## Adjusting strain along [1-100] under uniaxial stress to obtain a given maximum zone-centre phonon frequency without LO shift for InAgO2 (R-3m)

I want to find the strain along [1-100] under uniaxial stress at which InAgO2 (R-3m) has a maximum zone-centre phonon frequency without LO shift of 612.61 cm⁻¹, within 0.40 cm⁻¹. For this, I run r2SCAN calculations in the unnamed plane-wave code. The protocol allows runs at -2.4, -1.2, 0, +1.2 and +2.4 % and at no other settings.

My first calculation is at +1.2 %, with a result of 609.43 cm⁻¹.
With the value below the target and only one run done, I probe at 0 %. The result is 611.65 cm⁻¹.
The last step went the right way, but not far enough. I go on to -1.2 % and obtain 613.81 cm⁻¹.
No available setting meets the tolerance. The target of 612.61 cm⁻¹ lies between the results for -1.2 % and 0 %, which are neighbouring settings, but neither result is close enough. The closer of the two is 0 %, at 611.65 cm⁻¹. A straight line between the two results reaches 612.61 cm⁻¹ at about -0.5 %.